Problem: find the pressure for which the calculated band gap of CsPbI2Br (P4/mmm) lies within 0.040 eV of 1.621 eV. Method: HSE06@PBE, in GPAW. Before these calculations, the structures were relaxed with a different method, PBEsol. Only the following settings are available for runs: 0, 1, 2 and 4 GPa.

At 2 GPa, the starting point, the result is 1.199 eV. This is too low, and one run cannot tell us which way to go. A second run at 1 GPa gives 1.404 eV. If the value changes linearly, the target lies at about −0.1 GPa. So we take 0 GPa, the nearest setting, and find 1.629 eV. We have reached the target of 1.621 eV within the tolerance, which ends the search.